Which of 14 crystals that contain aluminium has a Debye temperature of 375 K, within 10 K? To answer this, we calculated the Debye temperature of the candidates one at a time, with PBEsol in the unnamed plane-wave code.

For each of the candidates, the volume per atom is available from previous calculations, as shown below.

```
candidate    structure  volume per atom (Å³)
Al2Ga4As3P3         Pm                 21.43
Al2CuAsTe2       I-4m2                 25.44
AlB5As2P4           Cm                 13.55
Al2RuMo5         P-4m2                 14.69
Al2Ga4P3N3        C222                 15.03
Ti2AlCuO6           R3                  9.70
ZrTaAlC         P6_3mc                 15.37
V2AlFe3         P4/mmm                 11.34
Al5As2P3          Imm2                 21.37
TiAl2Pt           P3m1                 15.51
Al3SbAsP          P3m1                 23.97
ZrAlCuAg          P4mm                 16.14
Zr3Al3Cu2Pd      P-62m                 16.58
Al4SbAsP2         Pmm2                 22.99
```

Within crystals that contain aluminium, earlier results show the volume per atom and the Debye temperature moving in opposite directions for the most part, with a larger volume per atom mostly meaning a lower Debye temperature, and this informed the order of the search.

Our starting point was Al5As2P3, for which the calculation gave 458 K. Since the value lay above the target, the next candidate was Al2CuAsTe2, which has a larger volume per atom of 25.44 Å³, and its calculation returned 275 K. Following a straight line through the previous two results, we looked for a volume per atom near 23.22 Å³. The best match left was Al4SbAsP2, with 22.99 Å³, and it gave 400 K. Drawing a straight line through the two most recent results points to a volume per atom of roughly 23.48 Å³. Among the candidates left, Al3SbAsP lies closest, at 23.97 Å³, and its calculation returned 368 K. With this result the sought crystal had been found, and no further candidates were examined.